This section looks for a crystal among 11 films that contain tellurium whose ionisation energy is 4.9 eV, within 0.1 eV. Candidates are calculated one after another with PBEsol in VASP.

The table below lists the band gap of each candidate, taken from earlier calculations.

```
candidate,crystal structure,film,band gap (eV)
ZnHgTeSe(11-20),P3m1,6.5 Å,1.363
Zn4CdTe2Se3(11-20),R3m,8.3 Å,1.648
MgCdTe2(11-20),R3m,6.9 Å,1.882
TeO2(100),P4_32_12,9.6 Å,2.665
Hg6Te5Se(010),Cm,6.8 Å,0.710
MgZn2Hg2Te5(100),I-4m2,4.5 Å,1.477
MgHgTe2(11-20),R3m,4.6 Å,1.937
Mg4TeSeS2(11-20),P3m1,4.2 Å,3.063
Pb3TeSe2(001),Immm,13.2 Å,0.741
MgTe3(100),P-42_1m,3.9 Å,0.913
CdTe(10-10),–,"12 Å, Te at the surface",1.234
```

Within films that contain tellurium, earlier results point to a higher ionisation energy for those with a larger band gap, in most cases. This serves as a guide in the search. The search begins with CdTe(10-10), which gives 5.3 eV. That is too high, so a crystal with a smaller band gap comes next: Hg6Te5Se(010), with 0.710 eV. It gives 5.0 eV. With this result, the search has found its crystal.